This search looks among 8 germanium-doped crystals that contain tin for a change in volume per atom of −1.33 % within 0.05 %. Candidates are taken one by one, and each is calculated with GFN1-xTB in tblite. The table below gives the distance to the site's neighbours for each candidate, taken from earlier calculations.

<table>
<tr><th>candidate</th><th>crystal structure</th><th>defect</th><th>mean distance to neighbours (Å)</th></tr>
<tr><td>Si3Sn</td><td>P-3m1</td><td>Ge-doped, cell of 32 atoms</td><td>2.504</td></tr>
<tr><td>Si4SnC5</td><td>Cm</td><td>Ge-doped, cell of 30 atoms</td><td>1.995</td></tr>
<tr><td>Si5SnN8</td><td>Pm</td><td>Ge-doped, cell of 28 atoms</td><td>1.932</td></tr>
<tr><td>Si3SnC4</td><td>R3m</td><td>Ge-doped, cell of 32 atoms</td><td>1.962</td></tr>
<tr><td>Sn</td><td>diamond</td><td>Ge-doped, cell of 32 atoms</td><td>2.656</td></tr>
<tr><td>Si5SnC6</td><td>Cm</td><td>Ge-doped, cell of 24 atoms</td><td>2.000</td></tr>
<tr><td>SiSn</td><td>R3m</td><td>Ge-doped, cell of 30 atoms</td><td>2.649</td></tr>
<tr><td>Si5Sn</td><td>Fmm2</td><td>Ge-doped, cell of 36 atoms</td><td>2.503</td></tr>
</table>

Among germanium-doped crystals that contain tin, a larger distance to the site's neighbours has mostly gone with a smaller change in volume per atom in earlier results. This guides which candidate to try next. We start with Ge-doped Si3SnC4, which gives −0.52 %. Because the last result is too high, the next choice is Ge-doped Si5Sn, a crystal with a larger distance to the site's neighbours (2.503 Å). It gives 0.23 %. Contrary to the rule of thumb, Ge-doped Si5Sn takes us away from the target. More than the distance to the site's neighbours is at play, so the search continues. Because the last result is too high, the next choice is Ge-doped Sn, a crystal with a larger distance to the site's neighbours (2.656 Å). It gives −1.36 %. That is within the tolerance, so the search ends with this crystal.